At what share of In replaced by Au does the lattice parameter a of In2O3 (R-3c) come to 5.5105 Å, within 0.0010 Å? To find out, calculations were run with r2SCAN in the unnamed plane-wave code. Calculations are available only at the settings 0, 3.57, 6.25 and 25 %.

The first run, at 6.25 %, gives 5.5138 Å. The first result exceeds the target. To learn which way the value changes, a second run is made at 3.57 %, and it yields 5.5108 Å. That result is within the tolerance, and the search is complete after two runs.